The biaxial strain in the (010) plane that gives In4Au (Ccce) a chosen volume per atom

The task is to find a biaxial strain in the (010) plane for In4Au (Ccce). At that biaxial strain in the (010) plane, the volume per atom should be 24.142 Å³, within 0.030 Å³. Calculations with PET-MAD-S 1.6 in UPET answer this. The settings at which a calculation may be performed are restricted to -2, -1, 0, +1 and +2 %.

Start at +1 %. The result is 24.726 Å³. So far the result was too high. It is known that stretching a crystal usually gives it more volume. That pointed to -1 % as the next setting. The run gave 24.367 Å³. A linear estimate puts the target near -2.3 %. The nearest setting available is -2 %. There the result is 24.142 Å³. This result is within the tolerance. In total the search used three runs.